# Matching a target density among crystals that contain tungsten

This search uses PBE in GPAW to calculate the density of 10 crystals that contain tungsten, one at a time, until one comes to 9.091 g/cm³ within 0.500 g/cm³.

The mean atomic mass of each candidate is already known and is listed below.

| candidate | mean atomic mass (u) |
|---|---|
| TaNbW12 (Cmmm) | 177.1 |
| WSiGe (Cm) | 94.9 |
| ReW3 (P4_2/mmc) | 184.4 |
| BaWO4 (I4_1/a) | 64.2 |
| CrW3B8 (P3m1) | 57.5 |
| W2Mo3 (C2/m) | 131.1 |
| Zr2TiWSi4 (Pm) | 65.8 |
| CsW2O6 (Fd-3m) | 66.3 |
| TaWGe2 (P4/mmm) | 127.5 |
| TiAl4W (F222) | 56.6 |

Previous results for crystals that contain tungsten point to a simple pattern. Where the mean atomic mass is higher, the density is mostly higher as well, and the search follows that.

We start with TaWGe2. Its density comes out at 11.986 g/cm³.

That is too high, so a crystal with a lower mean atomic mass is next: WSiGe, whose mean atomic mass is 94.9 u. It gives 10.814 g/cm³.

Too high, so the next pick has a lower mean atomic mass. That is CsW2O6, at 66.3 u, and it comes out at 6.990 g/cm³.

The search ends without a match. Based on the results so far and the rule guiding the search, the wanted crystal should have a mean atomic mass between 66.3 u and 94.9 u, but none of the untried candidates falls in that range. The closest result was WSiGe's, at 10.814 g/cm³. This took three runs in total.